Among 9 crystals that contain beryllium, we look for one whose shortest interatomic distance lies within 0.01 Å of 2.09 Å. The calculations use the unnamed code at the PBEsol level, one candidate at a time.

The table below gives the known mean atomic mass of every candidate.

\begin{tabular}{lrr}
\hline
candidate & structure & mean atomic mass (u) \\
\hline
Be2Re & P6\_3/mmc & 68 \\
TiBe2 & cubic Laves & 22 \\
BeSe & zinc blende & 44 \\
BeS & wurtzite & 21 \\
Be5Au & F-43m & 40 \\
BeS & P4/nmm & 21 \\
TiBe12 & I4/mmm & 12 \\
Be12Mo & I4/mmm & 16 \\
BeBr2 & Fm-3m & 56 \\
\hline
\end{tabular}

The choice of candidate is guided by earlier results for crystals that contain beryllium: in these, the mean atomic mass and shortest interatomic distance mostly rise together, so a higher mean atomic mass points to a larger shortest interatomic distance. First, TiBe2 is calculated, giving 2.25 Å. Since the value is too high, TiBe12 is tried next because of its lower mean atomic mass of 12 u. Its result is 2.06 Å. From the last two results, a linear estimate places the target at about 14 u in mean atomic mass. Among those left, Be12Mo is nearest, with 16 u, and returns 2.09 Å. This is the crystal the search was looking for, so it ends here.